### Screening crystals that contain carbon for a target density

Which of the 11 crystals that contain carbon has a density of 5.78 g/cm³, to within 0.40 g/cm³? The density is calculated for one candidate at a time with PET-OMat-S in UPET 0.3.1. Each candidate's mean atomic mass has already been determined and is shown in the following table.

```
candidate,structure,mean atomic mass (u)
Hf3CN2,P2_1/m,96
HfTiC,Cmmm,79
Sc3CoBC3,Cm,30
V2AlC,P6_3/mmc,35
Si7SnC8,P3m1,26
Ta4AlC3,P6_3/mmc,98
Ta2NbV2C5,Immm,62
Ti2MoSiC2,P-6m2,41
NbSi5C6,P3m1,25
HfTaAl3C4,P-6m2,54
Hf2Nb4B2C3,C2,71
```

Earlier results for crystals that contain carbon show that those with a higher mean atomic mass mostly have a higher density, and this guides the choice of the next candidate.

First, Sc3CoBC3 is calculated, giving 4.33 g/cm³. The last result is short of the target, so the search moves to Ti2MoSiC2, which has a higher mean atomic mass (41 u). It returns 5.64 g/cm³. The value is close enough to 5.78 g/cm³, so this is the crystal required.